## Share of Ga replaced by B and the lattice parameter a of GaAlAs2 (P3m1)

The task is to find the share of Ga replaced by B at which the lattice parameter a of GaAlAs2 (P3m1) reaches 3.81 Å, within 0.02 Å. SevenNet-0 calculations in SevenNet 0.13.0 provide the answer. The available runs cover 0, 33.3, 66.7 and 100 % and no settings in between.

We start at 100 % and obtain 3.66 Å.

Because the first run sits at an end of the range and falls short, the search continues on the one remaining side. Setting 33.3 % follows and yields 3.94 Å.

From the last two runs, a linear estimate gives about 64 %. The closest setting is 66.7 %, and it gives 3.80 Å.

The result lies within the tolerance, which ends the search after three runs.